The task is to find which of 11 crystals of space group R3 that contain oxygen has a band gap of 3.64 eV, to within 0.08 eV. The band gap is calculated for one candidate at a time with RPBE in SIESTA. Before these calculations, all structures had been relaxed using PBEsol. For guidance, the mean atomic mass of each candidate, already known, is tabulated below.

```
candidate       mean atomic mass (u)
TiAlBi2O6                      58.88
Na2TaNbO6                      41.58
HfTiCd2O6                      54.72
Y3Sc2In3O12                    44.65
Li2NbBiO6                      41.18
MgCdGeSnO6                     42.40
In3BiO6                        64.94
MgZn3Si2Sn2O12                 35.30
ScFeBi2O6                      61.48
AlGaIn2O6                      42.23
Mg2SiSnO6                      29.14
```

The selection draws on earlier results for crystals of space group R3 that contain oxygen, in which a higher mean atomic mass has mostly been accompanied by a smaller band gap.

1. The first calculation, for MgZn3Si2Sn2O12, yields 2.81 eV.
2. This is below the target, so a crystal with a lower mean atomic mass was chosen next: Mg2SiSnO6, whose mean atomic mass is 29.14 u. It gives 3.65 eV.

This crystal fits the target, and the search stops here.